For 13 crystals that contain hydrogen, the question is which one has an elastic constant C44 of 66.1 GPa within 1.0 GPa. Runs use SevenNet-l3i5 with SevenNet, one crystal at a time.

For each candidate, the volume per atom is known from earlier calculations:

| candidate | volume per atom (Å³) |
|---|---|
| La2HSe2F (P-6m2) | 20.6 |
| LuH2 (fluorite) | 10.6 |
| CaCuH3 (cubic perovskite) | 9.3 |
| BaHF (half-Heusler) | 20.2 |
| TiH2 (I4/mmm) | 7.2 |
| HfH2 (I4/mmm) | 8.7 |
| ZrH2 (I4/mmm) | 9.3 |
| CrH2 (fluorite) | 5.8 |
| La2HC (R-3m) | 20.0 |
| KBe2BH2O3 (R32) | 12.3 |
| La2HSeSF (P-6m2) | 19.8 |
| Cs2LiAlH6 (Fm-3m) | 15.2 |
| LaH2 (fluorite) | 15.1 |

Earlier results for crystals that contain hydrogen show that those with a larger volume per atom mostly have a lower elastic constant C44. This trend guides the choice of candidates, and it applies only to crystals that contain hydrogen. First candidate: ZrH2, giving 23.3 GPa. Below target, so a smaller volume per atom is needed. CrH2, at 5.8 Å³, gives 65.4 GPa. This matches the target of 66.1 GPa within the tolerance, so the crystal is the one looked for.